## Search over thickness of a film with (100) faces for a prescribed ionisation energy of GeO2 (P4_2/mnm)

We sought the thickness of a film with (100) faces at which the ionisation energy of GeO2 (P4_2/mnm) reaches 8.534 eV, within 0.001 eV, using PBE calculations in CP2K. The structures employed here were taken from earlier relaxations performed with PBEsol. Runs are available at 4.4, 6.6, 8.8 and 11.1 Å and at no other settings.

Starting at 11.1 Å, we obtain 8.472 eV. Since the first run was made at an extreme setting and the value obtained was too low, the remaining settings all lie on one side. Of these, 6.6 Å is the next, and it gives 8.534 eV. This meets the target within the tolerance, and the search is therefore complete.